Tuning the density of Au2Bi (P6_3/mmc) by pressure

We searched for the pressure that brings the density of Au2Bi (P6_3/mmc) to 15.379 g/cm³ within 0.010 g/cm³, calculating each setting with PBE+D3 in VASP. The available runs are restricted to 0, 0.5, 1 and 1.5 GPa, and intermediate settings were not computed.

We started at 1.5 GPa, which gives 15.547 g/cm³. So far the result is too high. Because pressure raises the density, the search continued with 1 GPa and obtained 15.466 g/cm³. The last two runs, joined by a straight line, suggest roughly 0.46 GPa, and the nearest setting we could use, 0.5 GPa, yields 15.384 g/cm³. The result falls within the tolerance, so no further runs are needed. In total the search took three runs.